The goal is a minimum direct gap of 1.82 eV for CdTe (wurtzite), within 0.03 eV, by adjusting the thickness of a film with (10-10) faces. The runs below were done with r2SCAN in the unnamed code. Runs can be set up at 4, 8.1, 12.1 and 16.2 Å, but not at any setting other than these.

Starting at 12.1 Å, the calculation gives 1.67 eV. This is too low. One run does not show which direction to move in, so the second run is at 4 Å, giving 2.16 eV. The results at 4 Å and 12.1 Å bracket the target. A run at 8.1 Å, in between, gives 1.81 eV. That counts as a match for the target, and the search is finished after three runs.